Selection of crystals of two elements by density

The search seeks, among 16 crystals of two elements, one with a density of 6.36 g/cm³ to within 0.20 g/cm³, calculating each candidate in turn with PBE in VASP.

The mean atomic mass of each candidate is already known:

| candidate | structure | mean atomic mass (u) |
|---|---|---|
| SnH | P-3m1 | 59.86 |
| TiFe | CsCl type | 51.86 |
| BeS | P4_32_12 | 20.54 |
| Ga2Sb3 | R-3m | 100.95 |
| As3O2 | R32 | 51.35 |
| Si3Ge | I-42d | 39.22 |
| NbSb | P4/nmm | 107.33 |
| Si4S | Im-3m | 28.88 |
| TaAs3 | I4_1/amd | 101.43 |
| SmH3 | Pmma | 38.35 |
| Li3Ta | P6_3/mmc | 50.44 |
| AlSi5 | P6/mmm | 27.90 |
| CdSe | P2_12_12_1 | 95.69 |
| Ga3In2 | I4/mmm | 87.76 |
| NbP | CsCl type | 61.94 |
| ZrTa | P4/mmm | 136.09 |

Among crystals of two elements, a higher mean atomic mass has mostly gone with a higher density in earlier results. The choice of candidates follows this rule.

The first candidate, AlSi5, gives a density of 2.87 g/cm³. To raise the result, Ga3In2, with a higher mean atomic mass of 87.76 u, is calculated next: 5.87 g/cm³. The last two results, joined by a straight line, point to a mean atomic mass near 97.54 u. Among those left, CdSe at 95.69 u is closest, and it gives 4.59 g/cm³. Contrary to the rule of thumb, CdSe departs further from the target, showing that mean atomic mass does not decide alone. To raise the result, NbSb, with a higher mean atomic mass of 107.33 u, is calculated next: 8.52 g/cm³. A straight line through the last two results puts the target at a mean atomic mass of about 100.93 u. Of those left, Ga2Sb3 comes nearest (100.95 u) and gives 6.33 g/cm³. This crystal meets the criterion, and the search concludes after five runs.